# A search among crystals that contain tungsten for a crystal with a given band gap

Which of 9 crystals that contain tungsten has a band gap of 0.90 eV, within 0.04 eV? We answer this by calculating one candidate at a time with LDA in the unnamed code. We already know the mean atomic mass of all candidates, as listed here.

<table>
<tr><th>candidate</th><th>mean atomic mass (u)</th></tr>
<tr><td>W3N4 (Pm-3m)</td><td>87</td></tr>
<tr><td>WP (Pnma)</td><td>107</td></tr>
<tr><td>WO3 (Pm-3m)</td><td>58</td></tr>
<tr><td>WSi (CsCl type)</td><td>106</td></tr>
<tr><td>K2WO4 (C2/m)</td><td>47</td></tr>
<tr><td>WN2 (P6_422)</td><td>71</td></tr>
<tr><td>WS2 (P-3m1)</td><td>83</td></tr>
<tr><td>LaWN3 (R3c)</td><td>73</td></tr>
<tr><td>WC (P-6m2)</td><td>98</td></tr>
</table>

Earlier results for crystals that contain tungsten show that those with a higher mean atomic mass mostly have a smaller band gap. This guides the choice of the next candidate.

The first candidate is K2WO4. Its band gap comes out as 4.60 eV.

The result is above the target. We therefore choose a candidate with a higher mean atomic mass, namely WC (98 u), and obtain 0.00 eV.

From a linear estimate through the two most recent results, the target should lie at a mean atomic mass of about 88 u. The next candidate is W3N4, with 87 u, and it gives 0.00 eV.

The value falls short of the target. A candidate with a lower mean atomic mass is LaWN3 (73 u), and its result is 0.94 eV.

The search is complete: this is the crystal we were after, found after four runs.